The question here is which biaxial strain in the (001) plane sets the minimum direct gap of LaNbO4 (I4_1/a) to 4.15 eV, within 0.01 eV, and we answer it with PBE calculations in Quantum ESPRESSO. The available settings are -1, 0, +1 and +2 %, and no others.

The search begins at -1 %, where the result is 4.29 eV. A first result above the target at the outermost setting leaves only one direction open. The search therefore turns to 0 % and finds 4.24 eV.

Drawing a straight line through the last two results, we expect the target at about +1.8 %. The nearest setting, +2 %, yields 4.15 eV. The result meets the target within the tolerance, and the search stops after three runs.